The question is at which pressure the maximum atomic spin moment of FeSe (Cmme) reaches 1.206 μB, within 0.008 μB. I answered it with rev-vdW-DF2 calculations in VASP. Only 0, 1, 2 and 4 GPa are available as settings for the runs.

I started at 0 GPa, which gives 1.365 μB. The opening run was at the limit of the settings and gave too high a value. All other settings are therefore on the same side, and 1 GPa came next. It returned 1.315 μB.

From the last two runs, a linear estimate lands at about 3.2 GPa. At 4 GPa, the closest setting available, the result is 1.207 μB. That meets the target within the tolerance, and the search ends there.